Among 10 crystals that contain tantalum, we search for one with a density of states near the Fermi level of 0.828 states/eV per atom within 0.020 states/eV per atom. Candidates are computed one by one using PBEsol+SOC in FLEUR MaX-R8.1. Geometry relaxation had been carried out with r2SCAN before these calculations.

Each candidate's mean atomic mass, available beforehand, is tabulated below.

```
candidate,mean atomic mass (u)
TiTaSi (P4/nmm),86
Ta6PtRh (P4/mmm),173
Ta2NbC3 (P-3m1),82
HfTaSi (P4/nmm),129
TaWMo2 (P2/m),139
TaAl6Cu (P4/mmm),51
TaRuGe (P-6m2),118
TaVSi (P4/nmm),87
TaNbW2 (Heusler),160
TiTaAl6 (P4/mmm),49
```

Among crystals that contain tantalum, a higher mean atomic mass has mostly gone with a higher density of states near the Fermi level in earlier results. The choice of candidates follows this trend. The calculation for TaWMo2 comes first and returns 0.410 states/eV per atom. Since the value is too low, Ta6PtRh is tried next, having a higher mean atomic mass of 173 u. It yields 0.833 states/eV per atom. Ta6PtRh meets the target with 0.833 states/eV per atom, after two runs.